**Determination of the biaxial strain in the (110) plane that gave CrCo2Ge (Heusler) the wanted density of states near the Fermi level**

At which biaxial strain in the (110) plane does the density of states near the Fermi level of CrCo2Ge (Heusler) come to 0.630 states/eV per atom, within 0.006 states/eV per atom? MVS calculations in VASP 6.6.1 were used to find out. All calculations used structures previously relaxed at the PBEsol level. No runs could be made outside the settings -4.5, -3, -1.5 and 0 %.

At 0 %, the initial run yielded 0.677 states/eV per atom. The search started from an end setting, where the value was found to be too high. This left settings on one side only. -1.5 % followed and yielded 0.627 states/eV per atom. The run at -1.5 % gave 0.627 states/eV per atom, which met the target of 0.630 states/eV per atom. In total, two runs were needed.